At which pressure does the band gap of Mg2SeS (P3m1) reach 4.095 eV, within 0.030 eV? Calculations with HSE06@PBE in GPAW 26.7.0 answer this. Relaxation of the structures was done earlier with PBE. Runs are available only at 0, 2, 4 and 6 GPa.

The run at 0 GPa comes first and gives 3.671 eV. With the first run at an extreme setting and its value too low, the search can only continue to one side. 4 GPa gives 4.007 eV.

Right direction, too short a step. Going on to 6 GPa gives 4.157 eV. The target of 4.095 eV falls between the results for 4 GPa and 6 GPa, two adjacent settings, and neither result is within tolerance. So no setting fits. The closest is 6 GPa (4.157 eV), and a straight line between the two meets the target at roughly 5.2 GPa.